# Screening crystals of 5 elements for a target maximum zone-centre phonon frequency without LO shift

Sought is the one among 13 crystals of 5 elements whose maximum zone-centre phonon frequency without LO shift equals 969.58 cm⁻¹ within 40.00 cm⁻¹. Each candidate is calculated in turn with PBEsol using the unnamed plane-wave code. Listed below is the mean nearest-neighbour distance for each candidate, as found in earlier calculations.

```
candidate,structure,mean nearest-neighbour distance (Å)
Ag2H6SeSO10,P1,1.356
Li2ZnGeTe2Se2,P1,2.478
ScGaSiGeO7,P1,1.749
Ba4AlGa3Si4H4,P3m1,2.127
BaTa2Al2Pb3O12,I4mm,2.092
BaSrHfTiO6,P4/nmm,2.147
Rb2Ag2SiGeO6,C2,1.939
Sr2CaMgCu4As4,C2/m,2.606
Ag2HgGeSe2S2,Fmm2,2.388
TiSiGeSnO8,Imm2,1.856
ZrHfGeSnO8,I-4,1.927
BaSrZrSnO6,P4_2/m,2.193
Sr3TaAl3Si2O14,P321,1.811
```

Among crystals of 5 elements, a larger mean nearest-neighbour distance has mostly gone with a lower maximum zone-centre phonon frequency without LO shift in earlier results, and the search uses this as a guide.

The first candidate is ScGaSiGeO7, with a maximum zone-centre phonon frequency without LO shift of 1045.35 cm⁻¹.

Too high. Moving to a larger mean nearest-neighbour distance, the next choice is TiSiGeSnO8 (1.856 Å), which yields 811.94 cm⁻¹.

Next is Sr3TaAl3Si2O14, with a mean nearest-neighbour distance of 1.811 Å, closest among the remaining candidates to the estimate of 1.784 Å from a straight line through the last two results. It gives 976.22 cm⁻¹.

With this crystal found, the search is complete after three runs.